Finding the biaxial strain in the (0001) plane at which Ti2AlN (P6_3/mmc) reaches a target density

Using Quantum ESPRESSO 7.5 with PBEsol, we search for the biaxial strain in the (0001) plane that gives Ti2AlN (P6_3/mmc) a density of 4.44 g/cm³, accepting any result within 0.01 g/cm³ of this value. The setup permits computations at -0.5, 0, +0.5 and +1 %, and no further settings are included in the series.

The first run, at 0 %, gives 4.41 g/cm³.

As the current result is too low and stretching a crystal usually lowers its density, the search continues on the side this indicates, with -0.5 %. That run gives 4.44 g/cm³.

The target of 4.44 g/cm³ is thus met within the tolerance, which concludes the search.